## Locating the biaxial strain in the (110) plane at which GaN (zinc blende) reached the desired minimum direct gap

For GaN (zinc blende), the aim was to find the biaxial strain in the (110) plane at which the minimum direct gap came to 1.88 eV, to within 0.03 eV. This was done by calculations with LDA, using SIESTA 5.4.2. No settings other than -1.2, 0, +1.2 and +2.4 % could be used for the runs.

A first run was made at 0 %. It gave 2.08 eV. The value was too high. Since one run alone did not indicate the direction, a second one followed at +2.4 %, giving 1.64 eV. A straight line through the two most recent runs met the target at roughly +1.1 %. Since +1.2 % was the nearest available setting, it was taken next. It gave 1.87 eV. Since the value was within the tolerance, the search concluded, having required three runs in all.

The runs described above are listed in the table below in the order in which they were carried out.

```json
[
  {"strain (%)": 0, "minimum direct gap (eV)": 2.08},
  {"strain (%)": 2.4, "minimum direct gap (eV)": 1.64},
  {"strain (%)": 1.2, "minimum direct gap (eV)": 1.87}
]
```